Which of 10 crystals of space group P-3m1 has an elastic constant C33 of 899 GPa, to within 10 GPa? The elastic constant C33 is obtained candidate by candidate from GFN1-xTB calculations in tblite.

From earlier calculations, the candidates have the following values of mean nearest-neighbour distance.

\begin{tabular}{lr}
\hline
candidate & mean nearest-neighbour distance (Å) \\
\hline
Al3AsP2 & 2.546 \\
SiC5 & 1.600 \\
W2Se3S & 2.486 \\
V3WC4 & 2.088 \\
GeSn & 2.606 \\
Ti3CN2 & 2.089 \\
Si2Ge & 2.435 \\
SiSn5 & 2.707 \\
Ag3IBr2 & 2.966 \\
LiW3S6 & 2.442 \\
\hline
\end{tabular}

Earlier calculations on crystals of space group P-3m1 indicate that mean nearest-neighbour distance and elastic constant C33 mostly move in opposite directions: a larger mean nearest-neighbour distance usually accompanies a lower elastic constant C33. The candidates are chosen accordingly.

Calculated first, Al3AsP2 has an elastic constant C33 of 126 GPa. A result below the target calls for a crystal with a smaller mean nearest-neighbour distance. The next candidate, SiC5 (1.600 Å), gives 894 GPa. The target of 899 GPa is reached by SiC5, with 894 GPa, after two runs.